## Locating the strain along [0001] under uniaxial stress at which AlN (wurtzite) reaches a target uniaxial stress

This section determines the strain along [0001] under uniaxial stress that gives AlN (wurtzite) a uniaxial stress of −4.607 GPa, within 0.500 GPa, from PBE calculations in Quantum ESPRESSO. The available settings are limited to -1.6, -0.8, +0.8 and +1.6 %.

The search begins at −0.8 %, which gives −2.489 GPa. The current value is too high. Since more stretching needs more tensile stress, the next run uses −1.6 % and gives −4.885 GPa. The search therefore ends after two runs, since the result falls within the tolerance. Between the runs, exactly −4.607 GPa corresponds to roughly −1.507 %.